For Al3InN4 (P3m1), which biaxial strain in the (0001) plane gives a minimum direct gap of 1.265 eV? Within 0.006 eV is close enough. Calculations with PBEsol in VASP will tell. Runs are only possible at -1.5, -1, -0.5 and 0 %.

The first run is at 0 %. It gives 1.378 eV.

Starting at an extreme setting gave a value that was too high. Only one direction is now open. The next run uses -0.5 % and returns 1.342 eV.

A linear estimate from the last two points puts the target near -1.57 %. We run at -1.5 %, the closest setting on offer, and get 1.261 eV.

The result falls within the tolerance. No further runs are needed.